The task is to find, among 14 crystals that contain iodine, a crystal with a density of 6.0 g/cm³, give or take 0.1 g/cm³. We compute the candidates one by one with WC in SIESTA 5.4.2.

For all candidates, the mean atomic mass is known in advance:

<table>
<tr><th>candidate</th><th>structure</th><th>mean atomic mass (u)</th></tr>
<tr><td>InTl2I3</td><td>Cmmm</td><td>150.71</td></tr>
<tr><td>Rb2AuSbI6</td><td>P4/mmm</td><td>125.11</td></tr>
<tr><td>SbTe2I</td><td>Pmma</td><td>125.97</td></tr>
<tr><td>Cs2LiSbI6</td><td>Fm-3m</td><td>115.59</td></tr>
<tr><td>Rb2AgSbI6</td><td>P4/mmm</td><td>116.20</td></tr>
<tr><td>CaHI</td><td>P6_3/mmc</td><td>56.00</td></tr>
<tr><td>Cs2LiAlI6</td><td>P4/mmm</td><td>106.11</td></tr>
<tr><td>Li2I3</td><td>R-3c</td><td>78.92</td></tr>
<tr><td>AuTe2I</td><td>Pmma</td><td>144.77</td></tr>
<tr><td>Sb4P3I3</td><td>Pm</td><td>96.07</td></tr>
<tr><td>In4Sb3I3</td><td>P2/m</td><td>120.53</td></tr>
<tr><td>Cs2AgSbI6</td><td>P4/mmm</td><td>125.69</td></tr>
<tr><td>RbSnI3</td><td>cubic perovskite</td><td>116.98</td></tr>
<tr><td>Cs2IBr</td><td>Heusler</td><td>118.16</td></tr>
</table>

Earlier results for crystals that contain iodine show that a higher mean atomic mass mostly goes with a higher density. This guides the choice.

1. For Cs2IBr, the first candidate, the density is 4.7 g/cm³.
2. Since the result is too low, the next candidate has a higher mean atomic mass: AuTe2I, at 144.77 u, giving 8.0 g/cm³.
3. A straight line through the last two results puts the target at a mean atomic mass of about 128.64 u. Of the remaining crystals, SbTe2I comes nearest (125.97 u). It gives 6.0 g/cm³.

This crystal is the one we were looking for.